Which of 10 crystals that contain molybdenum has a minimum direct gap of 1.216 eV, within 0.020 eV? The minimum direct gap is calculated with LDA (VWN) in FLEUR MaX-R8.1, one candidate at a time. All calculations start from structures relaxed earlier with rev-vdW-DF2. For each candidate, the mean atomic mass is known in advance. The table lists it.

| candidate | mean atomic mass (u) |
|---|---|
| WMoS4 (P-6m2) | 68.0 |
| MoTeSe (P-3m1) | 100.8 |
| MoTeSe (P-6m2) | 100.8 |
| WMoTe2Se2 (P3m1) | 115.5 |
| WMoTe3Se (P-3m1) | 123.6 |
| WMoSe4 (P-3m1) | 99.3 |
| MoSe2 (R3m) | 84.6 |
| WMoO4 (P-3m1) | 57.3 |
| W3MoTe8 (P-6m2) | 139.0 |
| WMoS4 (P-3m1) | 68.0 |

For crystals that contain molybdenum, earlier results link a higher mean atomic mass to a smaller minimum direct gap in most cases. Candidates are chosen with this in mind.

1. The search starts with WMoSe4, which gives 1.272 eV.
2. This is too high, so the next candidate has a higher mean atomic mass: MoTeSe (P-3m1), with 100.8 u. It gives 1.225 eV.

With this result inside the tolerance, the crystal is identified and the search is complete after two runs.